**Matching a required change in volume per atom within a set of bismuth-doped crystals**

We are looking for a change in volume per atom of 4.819 %, within 0.200 %, among 13 bismuth-doped crystals. The change in volume per atom is calculated for one crystal at a time, with MACE-MPA-0 in MACE.

We start from the distance to the site's neighbours of the candidates, which earlier calculations provide:

```
candidate   crystal structure                      defect  mean distance to neighbours (Å)
CdAs2                  I4_122  Bi-doped, cell of 24 atoms                             2.89
MgTe                 wurtzite  Bi-doped, cell of 36 atoms                             3.12
Mg3SeS2                  P3m1  Bi-doped, cell of 24 atoms                             2.75
Sr2RuO4                I4/mmm  Bi-doped, cell of 35 atoms                             2.25
Zr2HfTiO8                 I-4  Bi-doped, cell of 48 atoms                             2.26
Al2O3                    R-3c  Bi-doped, cell of 70 atoms                             2.27
Si3N4                  P6_3/m  Bi-doped, cell of 28 atoms                             2.11
Zn2CdSe3                 P3m1  Bi-doped, cell of 24 atoms                             2.64
CoNi3Si8                Pm-3m  Bi-doped, cell of 24 atoms                             2.51
CaMgSi2Ge2                R3m  Bi-doped, cell of 24 atoms                             2.77
SiSn                      R3m  Bi-doped, cell of 30 atoms                             2.83
ZnCdSeS                  P3m1  Bi-doped, cell of 32 atoms                             2.75
GaCuSe2                 I-42d  Bi-doped, cell of 32 atoms                             2.66
```

Among bismuth-doped crystals, a larger distance to the site's neighbours has mostly gone with a smaller change in volume per atom in earlier results, which tells us where to look.

As a first try we take Bi-doped CaMgSi2Ge2. The calculated change in volume per atom is 3.259 %. Since the result is too low, Bi-doped CoNi3Si8 comes next. Its distance to the site's neighbours of 2.51 Å is smaller. The calculation gives 4.742 %. This crystal meets the target, and we have found it after two runs.